## Finding the share of In replaced by Ga that gives AlIn3O6 (R3) a chosen formation energy

The aim is a formation energy of -2.024 eV/atom for AlIn3O6 (R3), within 0.010 eV/atom, and the setting to vary is the share of In replaced by Ga. Each run is a PBEsol calculation in ABINIT 10.8.3. Keep in mind that the only settings I am able to compute are 0, 33.3, 66.7 and 100 %.

My first calculation is at 66.7 %. It gives -2.112 eV/atom. That is too low, and a single run does not tell me which way to go, so I try 100 % next. This gives -2.220 eV/atom. Drawing a straight line through the last two results, I expect the target near 40 %. I take the closest available setting, 33.3 %, and get -2.029 eV/atom. That is within the tolerance, so I stop here.